EAM calculations in LAMMPS are used to find the share of Pt replaced by Pd at which CoNiPt2 (Cmmm) has a density of 14.88 g/cm³, to within 0.30 g/cm³. The available settings are 0, 25, 50, 75 and 100 %, and no runs can be made at other values.

The first run, at 0 %, gives 16.53 g/cm³. With the first run at one end of the range and its value too high, there is only one direction left to search. 50 % comes next and yields 13.53 g/cm³.

On a straight line through the last two runs, the target falls at about 27 %. The run at 25 %, closest to that, gives 15.03 g/cm³. This is within the tolerance, so the search ends.